Picking a crystal by its minimum direct gap among crystals of space group C2/m

So we have 11 crystals of space group C2/m to pick from. Target minimum direct gap: 3.06 eV, tolerance 0.10 eV. Calculations are HSE06 in VASP, one crystal at a time. One thing to know: the crystal structures came from an earlier relaxation with r2SCAN+rVV10. The table lists the mean atomic mass for each candidate. We have those numbers already.

\begin{tabular}{lr}
\hline
candidate & mean atomic mass (u) \\
\hline
AlB2N3 & 15.1 \\
NiPS3 & 37.2 \\
Bi4Sb2Te8S & 142.2 \\
PdGeS3 & 55.0 \\
PdGeTe3 & 112.4 \\
MnPS3 & 36.4 \\
CoBiS3 & 72.8 \\
PdGeO3 & 45.4 \\
GaB2N3 & 22.2 \\
HfPtSe4 & 114.9 \\
PtSnSe4 & 104.9 \\
\hline
\end{tabular}

For crystals of space group C2/m, a higher mean atomic mass mostly goes with a smaller minimum direct gap. That is what earlier results show. So it guides our choice. The first run is HfPtSe4, and it gives 1.18 eV. That's below the target. We go for a lower mean atomic mass: PdGeS3, with 55.0 u. Result: 2.54 eV. Draw a straight line through the last two results. Target at a mean atomic mass of about 32.1 u. So we take MnPS3, whose mean atomic mass is 36.4 u. That gives 3.07 eV. So this is the crystal we were looking for.